Which of 12 crystals that contain oxygen reaches a density of 4.8 g/cm³, within 0.1 g/cm³? r2SCAN calculations in VASP test one candidate at a time. Already known for all candidates is the mean atomic mass:

```
candidate           mean atomic mass (u)
V2MnO4 (spinel)                     31.5
SiPbO4 (I-4)                        49.9
Rb2BiAsO6 (Fm-3m)                   55.1
LaTaO4 (Cmmm)                       64.0
Sr2MgWO6 (P4/mcc)                   47.9
BaNb2PbO6 (Fm-3m)                   62.6
BaSrHfPbO6 (F-43m)                  70.7
La3LuO6 (Pm)                        68.8
Ti2InAgO6 (I-42m)                   41.4
RbHf2GaO6 (P4/mmm)                  60.8
ZrSiO4 (F-43m)                      30.6
Hf2N2O (Cc)                         80.2
```

Earlier results for crystals that contain oxygen show that a higher mean atomic mass mostly goes with a higher density, which guides the choice. Starting with Hf2N2O, the calculated density is 10.7 g/cm³. To come down, the next choice is V2MnO4, whose mean atomic mass of 31.5 u is lower. It gives 4.8 g/cm³. With this result the search has found its crystal, after two runs.